Problem: find the strain along [001] under uniaxial stress for which the mean nearest-neighbour distance of Sc4InN5 (Immm) is 2.2090 Å, within 0.0007 Å. Method: calculations with LDA, carried out in CP2K. Calculations can only be carried out at the following settings: -1.2, 0, +1.2 and +2.4 %.

We start at 0 %. The result is 2.2006 Å. It is known that stretching a crystal usually moves its atoms apart. Since the value so far is too low, this points the search toward +1.2 %, and that setting gives 2.2064 Å. Since the last step helped but fell short, the next run goes further, to +2.4 %, and gives 2.2088 Å. This is within the tolerance of the target, so the search ends here.